Here the question is which of 8 point defects in crystals that contain arsenic gives a maximum gap near the Fermi level of 0.9 eV. A deviation of 0.1 eV is allowed. The maximum gap near the Fermi level is calculated candidate by candidate, using rVV10 in the unnamed plane-wave code.

The distance to the site's neighbours of every candidate is known from earlier calculations. Here they are.

```
candidate  crystal structure                      defect  mean distance to neighbours (Å)
As2S3                   C2/m                    12.5% Sn                           2.6762
AsS2                    P2_1                    3.12% Te                           2.6657
BiSbAs2O8                 Pm  Si-doped, cell of 36 atoms                           1.6498
Sn2AsPCl2                 Pm                       25% S                           2.5978
GeAs2Te4                R-3m   I-doped, cell of 28 atoms                           3.1987
As2Te3                  C2/m  Al-doped, cell of 30 atoms                           2.7455
Ge2As2Te5              P-3m1  Sb-doped, cell of 36 atoms                           3.0975
SbAs3Te6              P2_1/m   P-doped, cell of 40 atoms                           2.8533
```

Earlier results for point defects in crystals that contain arsenic show a trend. Those with a larger distance to the site's neighbours mostly have a smaller maximum gap near the Fermi level. This guides the choice. Start with Sn2AsPCl2 with 25% S. The calculation gives 1.1 eV. The result is above the target. A crystal with a larger distance to the site's neighbours is needed. As2S3 with 12.5% Sn has a distance to the site's neighbours of 2.6762 Å, and it gives 0.7 eV. Too low. The next candidate needs a smaller distance to the site's neighbours. That is AsS2 with 3.12% Te, at 2.6657 Å. Its result is 0.9 eV. AsS2 with 3.12% Te gives 0.9 eV. This meets the target of 0.9 eV. The search took three runs.